The task is to find, among 8 crystals with the cubic perovskite structure that contain oxygen, one with a minimum direct gap of 5.43 eV ± 0.07 eV. The candidates are calculated one after another with TASK in GPAW. Before these calculations, the structures had been relaxed with a different method, r2SCAN.

For all candidates the mean atomic mass is known in advance:

```
candidate  mean atomic mass (u)
NaNbO3                     32.8
AgNbO3                     49.8
SrSnO3                     50.9
KTaO3                      53.6
BaZrO3                     55.3
SrZrO3                     45.4
LiNbO3                     29.6
SrHfO3                     62.8
```

Earlier results for crystals with the cubic perovskite structure that contain oxygen show that those with a higher mean atomic mass mostly have a larger minimum direct gap. This guides the choice of candidates.

1. The first candidate is KTaO3. Its minimum direct gap comes out as 3.81 eV.
2. Since the value falls short of the target, we turn to a crystal with a higher mean atomic mass, SrHfO3 (62.8 u). Its result is 5.44 eV.

This matches the target of 5.43 eV within the tolerance. The crystal sought has been found.